Band gap of HfTi3O8 (C222) as a function of biaxial strain in the (010) plane

We look for the biaxial strain in the (010) plane that brings the band gap of HfTi3O8 (C222) to 1.994 eV. A deviation of 0.020 eV is allowed. The method is PBEsol, in GPAW 26.7.0. We can run the calculation at 0, +1.5, +3 and +4.5 % only.

The calculation at 0 % comes first. It gives 2.263 eV. The first run sat at an end of the range. Its value was too high. So only the settings on one side are left. We try +1.5 % next and get 2.116 eV. The last two runs give a straight line. It reaches the target at about +2.7 %. We run at +3 %, the nearest setting, and get 1.998 eV. This meets the target 1.994 eV. No further runs are needed.

For reference, the table below shows each run in turn.

```
strain (%)  band gap (eV)
0                   2.263
1.5                 2.116
3                   1.998
```